In this example we had 11 crystals of three elements and wanted to find one with a band gap of 2.010 eV, within 0.100 eV. We calculated the band gap with PBE in CP2K, one candidate at a time. We did not relax the structures in this step. They had already been relaxed with PBEsol. The table below lists the mean atomic mass of each candidate, which was already known before the search.

```
candidate  structure  mean atomic mass (u)
SrNbO3          Imma                  45.7
Ga2Ni2N       P4/mmm                  54.2
SiGeO4          Pmmm                  27.5
NaIO4         I4_1/a                  35.6
LiAsO3          R-3c                  26.0
Ba2Zr7O16        R-3                  46.8
TaNb3N4           C2                  64.5
Pt2Bi3Sb         R-3                 189.8
Pb6TeS5         P3m1                 127.6
Y2ReO5          P4/n                  55.5
La3ReO8         Cmcm                  60.9
```

We used a trend seen in earlier results for crystals of three elements: those with a higher mean atomic mass mostly had a smaller band gap. This guided which candidate we picked.

Our first calculation was for Y2ReO5, which gave 0.861 eV. Since the value was too low, the next candidate needed a lower mean atomic mass. We took LiAsO3 (26.0 u), which gave 2.466 eV. Using a linear estimate from the last two results, we expected the target at a mean atomic mass of about 34.4 u. Among the remaining candidates, NaIO4 was nearest, at 35.6 u. It gave 2.043 eV. Its result fell within the tolerance of the target, and we ended the search after three runs.